### Finding the thickness of a film with (100) faces that gives PbO2 (rutile) its target mean nearest-neighbour distance

At which thickness of a film with (100) faces does the mean nearest-neighbour distance of PbO2 (rutile) hit 2.132 Å, within 0.001 Å? We find out by running PBEsol calculations in VASP. For this study, runs are limited to 5, 7.5, 10 and 12.5 Å, with nothing in between.

The first run, at 10 Å, gives 2.149 Å.

Too high so far. One run is not enough to know which way to go, so a second one at 5 Å follows, giving 2.132 Å. Close enough to the target of 2.132 Å, so we are done after two runs.